# The strain along [100] under uniaxial stress at which YbSi (Cmcm) attains a specified density

For YbSi (Cmcm), the question is which strain along [100] under uniaxial stress yields a density of 7.232 g/cm³, within 0.005 g/cm³. The answer is sought through r2SCAN calculations performed with VASP 6.6.1. Results can be obtained at -0.8, 0, +0.8 and +1.6 %. Intermediate or additional settings are not available.

The run at −0.8 % returns 7.326 g/cm³.

At this stage the result is too high. It is known that stretching a crystal usually lowers its density. The search therefore moves to 0 %, where the value is 7.294 g/cm³.

A linear estimate from the last two results places the target near +1.55 %. At +1.6 %, the closest setting available, the value is 7.235 g/cm³.

The value is sufficiently close to the target of 7.232 g/cm³, and the search is complete after three runs.